Finding the share of Sr replaced by Ca at which the density of SrTe (rock salt) is 4.60 g/cm³, within 0.02 g/cm³, took several PET-OMAD-S calculations in UPET, which I describe below. Runs are possible only at 0, 25, 50, 75 and 100 %, so that is the set of settings to choose from.

To begin with I tried 25 %, which gave 4.85 g/cm³. The value was too high. A single run says nothing about the direction, so the second run went to 0 %, where the result was 4.96 g/cm³.

A straight line through the last two runs reaches the target at about 82 %, and the nearest setting available is 75 %, which gave 4.60 g/cm³. Since this lies within the tolerance, the search was complete after three runs.

Here are all the runs I just described, in the order I made them:

```
share replaced (%),density (g/cm³)
25,4.85
0,4.96
75,4.60
```